### Biaxial strain in its plane needed for a given mean nearest-neighbour distance in ZrTeSe (single layer)

At what biaxial strain in its plane does the mean nearest-neighbour distance of ZrTeSe (single layer) come to 2.797 Å, within a tolerance of 0.002 Å? Calculations with SevenNet-0 in SevenNet are used to find out. For this question the available runs cover -3, -1.5, 0, +1.5 and +3 % only.

The search begins at 0 %, where the result is 2.787 Å. Given that stretching a crystal usually moves its atoms apart, a result that is too low calls for a move toward +3 %. The run there gives 2.807 Å.

A linear estimate from the last two results puts the target near +1.5 %, so the next run is at +1.5 %, the closest setting available, and gives 2.797 Å. The result lies within the allowed deviation from the target, so the search ends after three runs.